I look among 9 crystals of space group I4/mmm that contain cobalt for one with a Young's modulus of 179.31 GPa within 6.00 GPa, calculating each candidate in turn with r2SCAN in the unnamed code. Earlier calculations provide the formation energy for each candidate, as follows.

```
candidate   formation energy (eV/atom)
Al4Co2CuRu                     -0.5309
V7Co                           -0.0738
CoGe2                           0.3740
ZrCo2Si2                       -0.7606
Al4Co2RhRu                     -0.7566
Al4Co2AgRu                     -0.4379
TiCo2Si2                       -0.5592
MnCo5Pt2                       -0.1811
CoSi2                           0.0211
```

My choice was guided by earlier results for crystals of space group I4/mmm that contain cobalt. In these, a higher formation energy mostly comes with a lower Young's modulus.

1. Al4Co2AgRu comes first, and its Young's modulus is 256.86 GPa.
2. The result is too high. I move to a higher formation energy and try V7Co (-0.0738 eV/atom), which gives 168.72 GPa.
3. A straight line through the last two results puts the target at a formation energy of about -0.1175 eV/atom. Of the remaining candidates, MnCo5Pt2 comes nearest (-0.1811 eV/atom), and it gives 246.01 GPa.

The search ends here with no match. Judging by what I have computed and by the rule I followed, the formation energy should lie between -0.1811 eV/atom and -0.0738 eV/atom. Among the candidates I have not yet tried, none lies there. Of all the crystals I did compute, V7Co came closest, with 168.72 GPa.